**The pressure at which NbW3Se8 (Imm2) reaches the wanted lattice parameter c**

For NbW3Se8 (Imm2), we want a lattice parameter c of 5.71 Å (within 0.01 Å) and ask which pressure gives it. Calculations with PBE+D3(BJ) in VASP were used to find out. Our choice was restricted to the settings we could actually run, which were 0, 2, 4 and 6 GPa.

At 0 GPa, the result is 5.75 Å. Since pressure usually shortens the lattice parameters and our value was too high, it made sense to try 4 GPa next. That run gave 5.67 Å. A straight line through the last two runs reaches the target at about 2.0 GPa. The nearest setting we can use is 2 GPa, and it gives 5.71 Å. We stopped here, since this result is within the tolerance. In total the search took three runs.